Which of the sheets that contain sulfur has the wanted electron affinity

We look among 11 sheets that contain sulfur for one with an electron affinity of 4.15 eV, within 0.07 eV. Each candidate is calculated separately with vdW-DF-cx in SIESTA. Before starting, it helps to collect what earlier calculations tell us about the mean nearest-neighbour distance of each candidate:

| candidate | form | mean nearest-neighbour distance (Å) |
|---|---|---|
| ZrSn2S6 | single layer | 2.58 |
| Sc2Ge2S5 | 2 layers | 2.60 |
| ZrHf2S6 | single layer | 2.54 |
| ZrTi2S6 | single layer | 2.44 |
| GaSBr | single layer | 2.48 |
| Ge2SeS | 3 layers | 2.52 |
| HfSnS4 | single layer | 2.56 |
| WMoS4 | 2 layers | 2.41 |
| HfS2 | 2 layers | 2.54 |
| PtSnS4 | 2 layers | 2.44 |
| MoS2 | single layer | 2.41 |

Among sheets that contain sulfur, a larger mean nearest-neighbour distance has so far mostly gone with a larger electron affinity. This guides the choice of the next candidate. Our first candidate, GaSBr, gives 4.84 eV. That is too high, so the next candidate has a smaller mean nearest-neighbour distance: WMoS4, with 2.41 Å. It gives 4.09 eV. This is the crystal that meets the target of 4.15 eV, so the search is complete.